The goal is a crystal with a density of 3.976 g/cm³, within 0.200 g/cm³, from a pool of 14 crystals that contain hydrogen. Calculations with PBEsol, run in ABINIT, check the candidates one by one. What is known in advance is the mean atomic mass of each candidate, given in the following table.

| candidate | structure | mean atomic mass (u) |
|---|---|---|
| YScH6O6 | P-6 | 17 |
| YH3O3 | P6_3/m | 20 |
| KH | rock salt | 20 |
| Al3GaH12 | R-3m | 10 |
| ZrH2 | fluorite | 31 |
| LaH2 | fluorite | 47 |
| CsH | rock salt | 67 |
| K2PdH4 | I4/mmm | 27 |
| CaGaGeH | P3m1 | 46 |
| HfH2 | fluorite | 60 |
| LiHO | R3m | 8 |
| VH2 | fluorite | 18 |
| RbH | rock salt | 43 |
| ScTiH4 | R-3m | 16 |

Earlier results for crystals that contain hydrogen show that those with a higher mean atomic mass mostly have a higher density. This guides the choice of the next candidate.

For ScTiH4, the first candidate, the result is 3.435 g/cm³. The value falls short, which calls for a higher mean atomic mass. Next comes YH3O3, with 20 u, and it yields 3.961 g/cm³. That is close enough to the target to end the search, after two runs, with this crystal.